Which of 10 crystals that contain silver has a formation energy of -1.46 eV/atom, within 0.05 eV/atom? Calculations with PBEsol in Quantum ESPRESSO 7.5 are run for one candidate at a time. For each candidate the mean atomic mass is known in advance, as listed below.

| candidate | structure | mean atomic mass (u) |
|---|---|---|
| AgMo3 | Pm-3n | 98.9 |
| AlCuAg | I4mm | 66.1 |
| Al2CuAgCl8 | P-4 | 42.4 |
| BeAg2GeS4 | I-4 | 53.2 |
| InAgS2 | I-42d | 71.7 |
| ZrZnAg2 | Heusler | 93.1 |
| NaAgI2O6 | Pc | 48.1 |
| AgBO2 | P2_1/c | 37.7 |
| Al3Cu2Ag | C2 | 52.7 |
| Cu2Ag3Cl5 | C2/m | 62.8 |

For crystals that contain silver, those with a higher mean atomic mass have mostly shown a higher formation energy in earlier results. The choice of the next candidate follows this pattern. The search starts with AlCuAg, which gives -0.13 eV/atom. This result is too high. A crystal with a lower mean atomic mass is taken next. This is AgBO2, with a mean atomic mass of 37.7 u, and it gives -1.47 eV/atom. This is the crystal that was looked for. No further candidate needs to be examined.